# Finding a crystal with a wanted elastic constant C11 among crystals of three elements

Among 11 crystals of three elements, which has an elastic constant C11 of 157.4 GPa? We accept a deviation of 4.0 GPa. The elastic constant C11 comes from PET-MAD-S 1.6 calculations in UPET, one candidate at a time.

The table below shows the volume per atom of each candidate, as found in earlier calculations.

```
candidate                  volume per atom (Å³)
SiPbP2 (I-42d)                            22.89
Cu4BrCl3 (P3m1)                           19.96
SiGe2Pb (P-4m2)                           26.27
AuSbTe2 (R3m)                             27.57
BaGe2P2 (I4/mmm)                          23.93
CsSrF3 (cubic perovskite)                 21.61
Mg2PbSe3 (P-3m1)                          23.41
AlCuTe2 (R3m)                             27.53
Sc2AlN3 (I4/mmm)                          10.40
Lu2ScGa9 (P-3m1)                          17.63
Zn4TeO7 (F-43m)                           13.13
```

Among crystals of three elements, those with a larger volume per atom mostly have a lower elastic constant C11, according to earlier results. The search follows this.

The first calculation, for CsSrF3, gives an elastic constant C11 of 99.3 GPa.

That is too low. So we take a crystal with a smaller volume per atom: Lu2ScGa9, at 17.63 Å³. It gives 143.9 GPa.

The result falls short of the target, so a smaller volume per atom is needed. Zn4TeO7 has 13.13 Å³ and gives 159.5 GPa.

This is the crystal we looked for.